Target: an elastic constant C11 of 418 GPa, within 10 GPa, among 13 crystals of two elements. Calculations run one candidate at a time, with r2SCAN+SOC in VASP. Known mean nearest-neighbour distance of the candidates, taken from earlier calculations:

| candidate | mean nearest-neighbour distance (Å) |
|---|---|
| TaP (I4_1md) | 2.527 |
| InF3 (ReO3 type) | 2.072 |
| YSb (rock salt) | 3.105 |
| ScIn3 (Cu3Au type) | 3.179 |
| Ge3As4 (P-43m) | 2.474 |
| InAs (wurtzite) | 2.642 |
| TlCl (rock salt) | 3.210 |
| Mg2Si (antifluorite) | 2.740 |
| YF3 (ReO3 type) | 2.175 |
| TaAs (I4_1md) | 2.613 |
| AlF3 (ReO3 type) | 1.796 |
| ScF3 (ReO3 type) | 2.021 |
| AlN (rock salt) | 2.017 |

Among crystals of two elements, a larger mean nearest-neighbour distance has mostly gone with a lower elastic constant C11 in earlier results, so that guides which candidate to try. Starting with YSb: 152 GPa. Since the value is too low, YF3 is tried next for its smaller mean nearest-neighbour distance of 2.175 Å. It gives 209 GPa. That is below the target, so the next candidate should have a smaller mean nearest-neighbour distance: AlN, whose mean nearest-neighbour distance is 2.017 Å. It gives 477 GPa. The last two results give a linear estimate of about 2.052 Å for the mean nearest-neighbour distance. Among the remaining crystals InF3 is closest, at 2.072 Å. It gives 241 GPa. To raise the result, the next crystal has a smaller mean nearest-neighbour distance: ScF3, at 2.021 Å. Its calculation gives 260 GPa. Nothing found after five runs. Going by the results and the search rule, the mean nearest-neighbour distance sought lies between 2.017 Å and 2.021 Å. No remaining candidate sits in that interval. The nearest result was that of AlN, 477 GPa.